At which biaxial strain in the (110) plane does the strain normal to the plane of ZnS (zinc blende) reach 0.5 %, within 0.1 %? We answer this with calculations using PET-OMat-S in UPET. Runs are available at -1.5, -0.75, +0.75 and +1.5 % and at no other settings.

Starting at +0.75 %, the calculation returns −0.5 %. It helps to recall that a crystal that is stretched in a plane usually gets thinner across it. With the value too low, this points us toward −0.75 %, which gives 0.5 %. That is within the tolerance, and no further runs are needed.